## Locating, among films that contain caesium, a crystal of given ionisation energy

Which of 11 films that contain caesium reaches an ionisation energy of 3.43 eV, within 0.10 eV? To answer this, I computed the ionisation energy of one candidate at a time with HSE06@PBE in GPAW 26.7.0. For the geometries, I used structures relaxed beforehand with a different method, r2SCAN. The band gap of every candidate is known from earlier calculations and is given in the following table.

```
candidate        crystal structure    film  band gap (eV)
Cs3BrCl2(10-10)              P-3m1   8.6 Å            4.6
Cs2TlMoF6(110)               Fm-3m  13.5 Å            2.4
Cs2SnBr6(111)                Fm-3m  18.7 Å            2.6
CsGeCl3(11-20)                 R3m  11.6 Å            3.6
Cs2IBr(110)                 P4/mmm  15.5 Å            4.6
Cs2Se(001)                    Pnma  21.4 Å            2.4
Cs2NaInCl6(110)              Fm-3m  11.1 Å            4.3
Cs2SeBr6(111)                Fm-3m  12.3 Å            2.9
CsO(010)                      Immm   9.5 Å            2.6
CsKF2(110)                  P4/mmm   5.7 Å            6.1
Cs2O(11-20)                   R-3m   6.2 Å            2.0
```

The choice of candidates was guided by earlier results for films that contain caesium, in which a larger band gap was mostly accompanied by a higher ionisation energy.

The search opened with Cs2IBr(110), which yielded 5.80 eV. The value exceeds the target. I therefore chose a candidate with a smaller band gap, namely Cs2SnBr6(111) (2.6 eV), and obtained 7.07 eV. The result for Cs2SnBr6(111) moved away from the target, contrary to the rule of thumb, so the band gap is evidently not all that matters. I continued the search nonetheless. With the result too high, I selected Cs2O(11-20), which has a smaller band gap of 2.0 eV. It yielded 3.40 eV. The crystal thus meets the criterion, and the search was complete after three runs.